Search over biaxial strain in the (001) plane for a target volume per atom of Si2GeN4 (Cc)

At which biaxial strain in the (001) plane does Si2GeN4 (Cc) reach a volume per atom of 10.05 Å³, within 0.02 Å³? This is determined by calculations with PBEsol in VASP 6.6.1. The permitted settings are -2.25, -1.5, -0.75 and 0 %. No other values can be requested.

Run 1: 0 %, result 10.15 Å³.

Value so far: too high. Physically, stretching a crystal usually gives it more volume. The search therefore moves to -0.75 %, with the result 10.04 Å³.

This is within the tolerance, and the search ends.

An exact value of 10.05 Å³ corresponds, by interpolation, to about -0.682 %.